# Identifying a crystal with a given effective electron mass among crystals of space group R3m

The target is an effective electron mass of 0.100 mₑ ± 0.010 mₑ. Among 10 crystals of space group R3m, candidates are calculated one by one using LDA (CP2K). Crystal structures were relaxed beforehand with r2SCAN. Earlier calculations give the minimum direct gap of each candidate:

| candidate | minimum direct gap (eV) |
|---|---|
| Zn5Te2Se3 | 0.36 |
| Zn2Cd2HgS5 | 0.41 |
| Ga7As5P2 | 0.52 |
| ScZn3InO6 | 1.04 |
| Ga5B2N7 | 2.49 |
| ScB4N5 | 2.03 |
| Al7Sb3As4 | 0.47 |
| ScZnInO4 | 1.71 |
| ZrSi3GeSnN8 | 0.99 |
| Al7As5P2 | 2.00 |

Earlier results for crystals of space group R3m show that a larger minimum direct gap mostly accompanies a larger effective electron mass. This trend guides the choice of candidates. The first candidate, Zn2Cd2HgS5, gives an effective electron mass of 0.073 mₑ. The value falls short of the target. Al7Sb3As4, whose minimum direct gap is larger at 0.47 eV, is calculated next. It gives 0.102 mₑ. This is the crystal that was sought, and the search ends.